Finding the strain along [100] under uniaxial stress that gives Zr3HfN4 (C2/m) a chosen volume per atom

This search looks for the strain along [100] under uniaxial stress that gives Zr3HfN4 (C2/m) a volume per atom of 11.971 Å³, to within 0.008 Å³. Each run is an r2SCAN calculation in VASP 6.6.1. Calculations are available only at -1.5, -0.75, 0, +0.75 and +1.5 %.

The first run is made at 0 %. The result is 11.927 Å³. The last result was too low. In general, stretching a crystal usually gives it more volume. This led to +1.5 % as the next setting, with a result of 12.005 Å³. A linear estimate from the last two runs puts the target near +0.85 %. The closest setting is +0.75 %, which gives 11.966 Å³. The result lies within the tolerance. No further runs were needed.

The following table summarizes the runs. Their order is the order in which they were made.

```
strain (%)	volume per atom (Å³)
0	11.927
1.5	12.005
0.75	11.966
```